Which of the crystals that contain manganese has the desired net spin moment per atom

Among 12 crystals that contain manganese, the task is to identify a crystal whose net spin moment per atom equals 1.962 μB within 0.050 μB. Each candidate in turn is calculated with rev-vdW-DF2 in VASP. The geometries were taken from an earlier relaxation with PBE.

The following table collects the density of states near the Fermi level of every candidate, taken from earlier calculations.

```
candidate  structure  DOS within 0.2 eV of the Fermi level (states/eV per atom)
MnCuP          P-62m                                                        0.7
Ta3Mn3Sb2       Pmm2                                                        0.7
MnFe2Co         P4mm                                                        0.8
Mn5Co3Pt2     P4/mmm                                                        0.9
MnAuP          P-62m                                                        0.8
MnBi       NiAs type                                                        0.5
MnNiP          P-62m                                                        0.6
Mn5FeSn2        Amm2                                                        0.9
MnPtP          P-62m                                                        0.7
MnNi       CsCl type                                                        0.8
MnAlGe        P4/nmm                                                        0.6
MnCoP          P-62m                                                        0.6
```

Earlier results suggest a useful rule for crystals that contain manganese: where the density of states near the Fermi level is higher, the net spin moment per atom is mostly larger as well. The search followed this rule in choosing candidates. The first calculation is made for MnCoP and gives 0.993 μB. As this is below the target, the next candidate is MnFe2Co, whose density of states near the Fermi level of 0.8 states/eV per atom is higher. Its calculation yields 1.990 μB. This value meets the target within the tolerance, so this crystal is the one being looked for.